Searching films that contain sodium for a wanted surface energy

We look among 11 films that contain sodium for one with a surface energy of 0.273 J/m², within 0.030 J/m². Each candidate is calculated separately with PET-OMat-S in UPET 0.3.1. The mean nearest-neighbour distance of every candidate is already known from previous calculations. The values are collected here:

| candidate | crystal structure | film | mean nearest-neighbour distance (Å) |
|---|---|---|---|
| NaNbO3(11-20) | R3c | 8.2 Å | 1.97 |
| NaYS2(11-20) | R-3m | 8.0 Å | 2.67 |
| NaYbS2(11-20) | R-3m | 7.7 Å | 2.63 |
| NaSnP(11-20) | P6_3mc | 7.9 Å | 2.66 |
| NaFeO2(11-20) | R-3m | 7.6 Å | 2.06 |
| NaAg4Br5(100) | C2/m | 12.0 Å | 2.74 |
| NaPN2(110) | I-42d | 7.0 Å | 1.80 |
| NaC(110) | I4_1/acd | 7.2 Å | 1.90 |
| Na2CuO2(010) | Immm | 9.1 Å | 2.09 |
| NaIn2(10-11) | P6/mmm | 13.8 Å | 3.14 |
| NaBi(110) | P4/mmm | 7.2 Å | 3.41 |

Among films that contain sodium, a larger mean nearest-neighbour distance has so far mostly gone with a lower surface energy. This guides the choice of the next candidate.

1. We start with NaC(110) and obtain 0.442 J/m².
2. That is too high, so the next candidate has a larger mean nearest-neighbour distance: NaFeO2(11-20), with 2.06 Å. It gives 1.157 J/m².
3. Here the trend breaks down: NaFeO2(11-20) ends up further from the target. We keep in mind that the mean nearest-neighbour distance is only a rough guide and continue. Since we're above the target, we try NaIn2(10-11), with its larger mean nearest-neighbour distance of 3.14 Å. It gives 0.284 J/m².

This is the crystal that meets the target of 0.273 J/m², so the search is complete.